Density of La2AlSi (Amm2) as a function of biaxial strain in the (010) plane

The task for La2AlSi (Amm2) is to find the biaxial strain in the (010) plane that brings its density to 5.460 g/cm³, within 0.010 g/cm³, using PBEsol calculations in VASP. Runs can be done at -4.5, -3, -1.5 and 0 % only.

A first run is made at 0 % and gives 5.274 g/cm³. Current result is too low, and stretching a crystal usually lowers its density. That points to −1.5 %, which comes out at 5.365 g/cm³. The target should fall at about −3.1 %, going by a straight line through the last two runs. −3 % is the nearest available choice and gives 5.456 g/cm³. −3 % gives 5.456 g/cm³, which meets the target of 5.460 g/cm³. That ends the search, after three runs.